## Search over biaxial strain in the (11-20) plane for a target in-plane stress in GaBP2 (P3m1)

At which biaxial strain in the (11-20) plane does the in-plane stress of GaBP2 (P3m1) come to -2.4 GPa, within 0.5 GPa? The question was answered with PET-MAD-S 1.6 calculations carried out in UPET 0.3.1. Runs are available at -1.6, -0.8, +0.8 and +1.6 % and at no other settings, which means the setting in question can only be one of these.

A first calculation at +0.8 % yields 2.2 GPa.

It is known that more stretching needs more tensile stress. With the current value too high, this pointed the search toward -0.8 %, and the run there gave -2.3 GPa.

The run at -0.8 %, with -2.3 GPa, meets the target of -2.4 GPa, and the search ends after two runs.